**Effect of share of As replaced by P on the density of NbAsO4 (Pna2_1)**

The search determines the share of As replaced by P at which the density of NbAsO4 (Pna2_1) reaches 4.264 g/cm³ to within 0.050 g/cm³, using PBEsol calculations in VASP 6.6.1. Values exist only at 0, 25, 50, 75 and 100 %, with no intermediate settings.

At 100 % the result is 3.999 g/cm³.

With the first run at the end of the range already too low, the remaining candidates lie on one side. Of these, 50 % comes next and gives 4.477 g/cm³.

A linear estimate places the target at about 72 %. The run at the nearest setting, 75 %, yields 4.236 g/cm³.

This is within the tolerance of the target, and the search ends.